Tuning the density of NbC (WC type): a search over share of Nb replaced by Ta

Runs with PET-MAD-S 1.6 in UPET are used to determine the share of Nb replaced by Ta at which NbC (WC type) has a density of 11.551 g/cm³, within 0.300 g/cm³. Results can only be obtained for 0, 33.3, 66.7 and 100 %.

The initial calculation, at 0 %, returns 7.472 g/cm³.

A value below the target from the first run, taken at an end of the range, leaves only one direction open. Next in that direction is 33.3 %, with a result of 9.570 g/cm³.

A linear estimate from the last two runs puts the target at roughly 65 %. The closest setting available is 66.7 %, and it gives 11.687 g/cm³.

This lies within the tolerance, so the search ends here.